Finding the strain along [1-100] under uniaxial stress that sets the transverse strain of SiC (R3m)

Here the strain along [1-100] under uniaxial stress is varied until the transverse strain of SiC (R3m) lies within 0.01 % of 0.14 %. Every run uses PBE and the unnamed program. We are restricted to the settings -1, -0.5, +0.5 and +1 %, since runs are possible at these and at no others.

A first calculation at -0.5 % yields 0.07 %. Our value is too low at this stage. Since a crystal that is stretched in one direction usually shrinks across it, the next setting to try is -1 %, and it gives 0.15 %.

We are within the tolerance, so the search is complete. To hit 0.14 % exactly, interpolation between the runs points to a setting of about -0.938 %.